For W2Mo2Se5S3 (P3m1), the question is which biaxial strain in the (0001) plane yields a minimum direct gap of 1.73 eV, within 0.02 eV. The answer is sought through HSE06@PBE calculations performed with GPAW 26.7.0. The geometries were not optimised in these runs but taken from relaxations performed with PBE+D3(BJ). Results can be obtained at -1.6, -0.8, 0 and +0.8 %. Intermediate or additional settings are not available.

The run at 0 % returns 1.64 eV.

Since the value is too low and the direction is not yet known, -0.8 % is tried next. The result is 1.74 eV. This lies within the tolerance, and the search ends here.